This search looks for the biaxial strain in the (100) plane at which Ti2VCrC4 (C2/m) reaches an in-plane stress of -9.743 GPa, within 0.900 GPa. I ran the calculations with MACE-MPA-0 in MACE 0.3.16. In this setup, runs are possible only at -1.6, -0.8, +0.8 and +1.6 %.

At +0.8 %, the first result was 4.297 GPa. At this point the result is too high. I know that more stretching needs more tensile stress, so the next setting to try is -0.8 %. It gave -4.574 GPa. A straight line through the last two runs reaches the target at about -1.73 %. The nearest available setting is -1.6 %, which gave -9.442 GPa. The result lies within the tolerance of the target, so no further runs are needed.